We search 12 crystals of space group Cmcm that contain iodine for one with a band gap of 4.204 eV, within 0.090 eV, and calculate each candidate in turn with r2SCAN in VASP.

The following table gives the volume per atom of the candidates, taken from earlier calculations.

| candidate | volume per atom (Å³) |
|---|---|
| CsPbI3 | 47.014 |
| CsBaI3 | 52.982 |
| CsCaI3 | 44.909 |
| CsCu2I3 | 36.528 |
| SrTlI3 | 43.797 |
| CsSnI3 | 45.608 |
| TlI | 40.162 |
| KI | 42.073 |
| AgPbI3 | 36.889 |
| TlCdI3 | 37.518 |
| TlGeI3 | 37.192 |
| TlPbI3 | 42.208 |

The choice of candidates follows earlier results for crystals of space group Cmcm that contain iodine, in which those with a larger volume per atom mostly show a larger band gap.

1. We start with TlCdI3, which gives 2.473 eV.
2. Too low, so we pick CsPbI3, with a larger volume per atom of 47.014 Å³, and get 2.770 eV.
3. The value falls short, and CsBaI3 (volume per atom 52.982 Å³, which is larger) comes next, giving 4.149 eV.

This crystal meets the target of 4.204 eV, so the search ends after three runs.